The task is to find which of 12 crystals that contain arsenic has a minimum direct gap of 0.355 eV, within 0.050 eV. We shall calculate the minimum direct gap with PBE in SIESTA 5.4.2, taking one candidate after another. The table below lists the formation energy of each candidate, taken from earlier calculations.

| candidate | structure | formation energy (eV/atom) |
|---|---|---|
| Al6Sb3As2P | P31m | -0.302 |
| Cs6InAs3 | P2_1/m | -0.587 |
| Li3AsO4 | I4/mmm | -1.606 |
| Al7As6P | Imm2 | -0.527 |
| BaGa2As2 | P2_1/c | -0.726 |
| Al2GaIn2As5 | C2 | -0.375 |
| Al3SbAsP | P3m1 | -0.385 |
| AlInAs2 | P-4m2 | -0.370 |
| Al2In3As5 | Cm | -0.348 |
| OsAs2 | Pnnm | -0.104 |
| Sc4CdAs4S | R3m | -0.884 |
| AlGa2SbAs2 | I-4m2 | -0.314 |

Among crystals that contain arsenic, a higher formation energy has mostly gone with a smaller minimum direct gap in earlier results, and this helps us decide what to try next.

The search starts with Al7As6P, for which we obtain 1.502 eV. We are above the target, so we go to Al6Sb3As2P, whose formation energy is higher at -0.302 eV/atom. This gives 0.312 eV. This lies within the tolerance, so we have found our crystal after two runs.